The volume per atom that gives CdF2 (fluorite) a chosen pressure

For CdF2 (fluorite), the aim is to locate the volume per atom at which the pressure equals 10.5 GPa within 2.0 GPa. The runs below were done with RPBE in VASP. Calculations for this entry are available only at 11.47, 13.035, 14.429 and 14.599 Å³.

The search begins at 11.47 Å³, where the result is 33.2 GPa. The value so far is too high, and since a smaller volume means a higher pressure, the next setting to try is 13.035 Å³, which gives 11.0 GPa. This meets the target of 10.5 GPa within the tolerance, and the search is complete.